The task is to find the share of Sb replaced by As that brings the shear modulus of Al4BSb5 (Imm2) to 27 GPa, within 1 GPa, using SevenNet-0 in SevenNet. The runs available to us cover 40, 60, 80 and 100 %, and nothing in between.

The first run, at 100 %, gives 33 GPa.

Look at where we started: an end of the range, and the value was already too high. Only one direction is left, so we go to 80 %, which gives 30 GPa.

Drawing a straight line through these two points, the target falls at roughly 60 %. We go to 60 %, the closest setting we can use, and get 29 GPa.

Since the step was in the right direction but too small, 40 % is next, and it gives 23 GPa.

Here the target, 27 GPa, is bracketed by 40 % and 60 %, and there is nothing available in between. Neither result is close enough. 60 % comes nearest, at 29 GPa. Interpolating linearly, the target would sit at roughly 53 %.